This exercise finds the biaxial strain in the (010) plane giving CoPtSi2 (P2_1) a volume per atom of 13.032 Å³, within 0.009 Å³. All runs are PBE calculations in VASP 6.6.1. The calculations can be set up for the following settings and no others: 0, +0.75, +1.5 and +2.25 %.

A first run at 0 % returns 12.841 Å³. It is known that stretching a crystal usually gives it more volume. The value so far is too low, so the next run uses +1.5 %, with a result of 12.969 Å³. From the last two runs, a linear estimate gives roughly +2.24 %. The nearest setting is +2.25 %, with a result of 13.030 Å³. The target is reached at +2.25 %, with 13.030 Å³. This took three runs.